Screening crystals that contain zinc for a set formation energy

The task: find, among 14 crystals that contain zinc, a crystal whose formation energy comes within 0.0600 eV/atom of −1.0917 eV/atom. VASP computes one candidate after the other with PBEsol.

The table below shows the mean nearest-neighbour distance of every candidate, taken from earlier calculations.

| candidate | structure | mean nearest-neighbour distance (Å) |
|---|---|---|
| Hf2ZnCuSi4 | P-4m2 | 2.5613 |
| Zn3Ag3Sn2 | Pm | 2.7218 |
| Zn3Be2TeS4 | R3m | 2.2540 |
| Ca2ZnAg | Amm2 | 2.9026 |
| MgZnS2 | I-42d | 2.3575 |
| ZnSn | Pbca | 2.6366 |
| Mg3Zn3TeSe5 | P31m | 2.4924 |
| Mg5ZnTeSe3S2 | Pm | 2.4794 |
| ZnHgS2O8 | Pm | 1.5934 |
| Zn2AgAu | Heusler | 2.7026 |
| Zn3CdS4 | Pm | 2.3412 |
| Zn3Pt10Sn3 | Amm2 | 2.6805 |
| Mg3ZnO4 | C2/m | 2.1044 |
| NaZn | CsCl type | 3.0647 |

Earlier data on crystals that contain zinc suggest that the mean nearest-neighbour distance and the formation energy rise together: a larger mean nearest-neighbour distance mostly comes with a higher formation energy. The choice of candidates follows this.

The first candidate is Mg3Zn3TeSe5, and its formation energy comes out at −0.8769 eV/atom. That is too high, so we pick a crystal with a smaller mean nearest-neighbour distance: MgZnS2, with 2.3575 Å. It gives −1.1040 eV/atom. With that, the search finds its crystal and ends.